Task: among 10 crystals of space group Ama2, find one with a formation energy of -3.05 eV/atom (tolerance 0.02 eV/atom). Method: r2SCAN, in VASP, one candidate per run.

Already available for all candidates is the mean atomic mass:

```
candidate      mean atomic mass (u)
Ag2HgSnS4                      82.9
CuGeP2                         49.5
W3Mo                          161.9
CuAgHgGeTe4                   119.4
SiO2                           20.0
Ag2GePbSe4                    101.4
TiW3                          149.8
Cu2HgSiTe4                    108.3
Zn2SnPbSb2As2                 106.3
GaCuSiSe4                      68.2
```

For crystals of space group Ama2, earlier results indicate that mean atomic mass and formation energy mostly rise together: a higher mean atomic mass usually means a higher formation energy. The next candidate is picked on this basis.

The first candidate is Cu2HgSiTe4. Its formation energy: -0.12 eV/atom.

Too high, so a crystal with a lower mean atomic mass is next: CuGeP2, with mean atomic mass 49.5 u. It gives -0.08 eV/atom.

With CuGeP2, the result moved away from the target. The rule of thumb fails here, so mean atomic mass is not the only factor. The search continues. Since the last result is too high, the next candidate has a lower mean atomic mass: SiO2, at 20.0 u, giving -3.05 eV/atom.

The target is -3.05 eV/atom, and this crystal meets it. Total: three runs.